Searching crystals that contain iodine for a given band gap

The workflow calculates the band gap of 10 crystals that contain iodine, one at a time. It stops when a result lies within 0.10 eV of 1.06 eV. The calculations use PBE in VASP. Each candidate has a formation energy from earlier calculations. These values are collected in the following table.

| candidate | structure | formation energy (eV/atom) |
|---|---|---|
| NaGaBiI | P6_3mc | −0.013 |
| Na12I2BrClO4 | I4/mmm | −1.370 |
| CuAg3I4 | R-3m | −0.203 |
| PbSb2P2I2 | R3m | 0.094 |
| Cu2ICl | Pmc2_1 | −0.311 |
| KSrI3 | P4/mbm | −1.700 |
| CsCuAuI3 | Ama2 | −0.653 |
| Li6S2ICl | P4/mmm | −1.327 |
| Co2SeI2O | P4mm | −0.276 |
| Rb2Sn2I3Cl3 | Pmmm | −1.189 |

Earlier results for crystals that contain iodine show that those with a higher formation energy mostly have a smaller band gap. This guides the choice of candidates. Candidate one is Li6S2ICl. It yields 3.72 eV. Since the value is too high, the next crystal needs a higher formation energy. CuAg3I4 has a formation energy of −0.203 eV/atom. Its calculated value is 0.27 eV. Fitting a straight line to the last two results gives a formation energy of about −0.460 eV/atom. Of the candidates left, Cu2ICl is closest, with −0.311 eV/atom. It yields 0.82 eV. The result lies below the target. The search moves to a lower formation energy. The next candidate is CsCuAuI3, with −0.653 eV/atom. It yields 1.06 eV. The target of 1.06 eV is met by this crystal. The search stops after four runs.